Which pressure brings the minimum direct gap of AuCl3 (P2_1/c) to 2.61 eV? We accept results within 0.03 eV. Each run is done with VASP at the G0W0@r2SCAN level. We did not relax the structures again here. They had already been relaxed with r2SCAN+D3(BJ). The list of possible settings is fixed: 0, 2, 4 and 8 GPa. Runs at other settings are not possible.

At 0 GPa, the first calculation gives 3.27 eV.

Run one sat at the edge of the available settings. The value it gave was too high. So the search can only move one way from here. Next up is 4 GPa, which gives 2.86 eV.

A straight line through the last two runs reaches the target at about 6.4 GPa. The nearest available setting is 8 GPa, which gives 2.62 eV.

This value is close enough to the target of 2.61 eV. The search took three runs.